Here 11 films that contain calcium are checked one at a time for an ionisation energy of 6.36 eV, to within 0.10 eV, using PBEsol in the unnamed plane-wave code. For reference, the table below gives the band gap of the candidates, taken from earlier calculations.

```
candidate        crystal structure    film  band gap (eV)
SrCaSb(100)                 I4/mmm   4.8 Å          0.325
CaCdGeP2(11-20)             P6_3mc   4.0 Å          0.551
Ca2Ti2MnO8(110)               C2/m   5.2 Å          1.643
CaCuP(11-20)              P6_3/mmc   4.0 Å          0.937
CaZrS3(010)                   Pnma   3.7 Å          2.119
Ca2PbF6(10-10)               P-3m1  13.7 Å          4.728
CaWO4(101)                  I4_1/a   9.5 Å          4.305
CaSO4(001)                    Cmcm  10.5 Å          5.565
SrCaTe2(110)                P4/mmm  16.2 Å          1.591
CaMoO4(101)                 I4_1/a  14.2 Å          3.526
SrCaZn4P4(010)                C2/m   6.0 Å          0.762
```

Among films that contain calcium, a larger band gap has mostly gone with a higher ionisation energy in earlier results. That guides the choice here.

Candidate one is CaCuP(11-20), which gives 3.84 eV.

The value falls short, so we pick CaWO4(101), with a larger band gap of 4.305 eV. Its result is 6.14 eV.

By a linear estimate, the target needs a band gap of about 4.627 eV. Among the remaining crystals, Ca2PbF6(10-10) is closest at 4.728 eV. Its result is 6.59 eV.

After three runs, nothing fits. Judging from the results and the search rule, the band gap we need should lie between 4.305 eV and 4.728 eV, and no candidate left to try has a value there. Nearest was CaWO4(101), with 6.14 eV.